Using PBEsol in GPAW, runs at several settings of share of Sb replaced by As are made until the volume per atom of GaAlSb2 (P3m1) lies within 0.30 Å³ of 24.20 Å³. The setting must be one of 0, 25, 50, 75 and 100 %, as no other runs are possible.

Run one is made at 25 % and gives 27.26 Å³.
Too high so far. A second run at 50 %, needed to see the direction, gives 25.73 Å³.
From the last two runs, a linear estimate gives about 75 %. Of the settings available, 75 % is nearest: 24.36 Å³.
Since this lies within the tolerance of the target value, no further runs are needed.

The table below collects every run from the steps above, in the order they were carried out.

```
share replaced (%)	volume per atom (Å³)
25	27.26
50	25.73
75	24.36
```